Among 11 crystals of space group R3m, a crystal with a band gap of 2.20 eV, within 0.20 eV, is sought. Each candidate is calculated in turn with HSE06 using VASP. All structures were relaxed with PBEsol before these calculations. The candidates and their known mean atomic mass are as follows.

| candidate | mean atomic mass (u) |
|---|---|
| GeSnSeS | 76 |
| LuAlO3 | 50 |
| AlB4P4N | 21 |
| Cu3TeS3Cl | 56 |
| LiScSe2 | 52 |
| Ga3PO7 | 32 |
| Ba2SrTiMoO8 | 49 |
| MgSO | 24 |
| SbAs | 98 |
| Al3In2As3P2 | 60 |
| MgSnSeC | 58 |

Among crystals of space group R3m, those with a higher mean atomic mass have mostly had a smaller band gap in earlier results, and the search uses this as a guide.

The calculation for Al3In2As3P2, chosen first, gives a band gap of 1.69 eV. Since the value falls short of the target, a crystal with a lower mean atomic mass is chosen next. This is Cu3TeS3Cl, at 56 u, which gives 1.77 eV. Too low. Moving to a lower mean atomic mass, the next candidate is LiScSe2 (52 u), with a result of 2.62 eV. Outcome of the screening: no match. Expected range of mean atomic mass, from the results and the search rule: 52 u to 56 u. Untried candidates in that range: none. Closest computed value: 2.62 eV, for LiScSe2.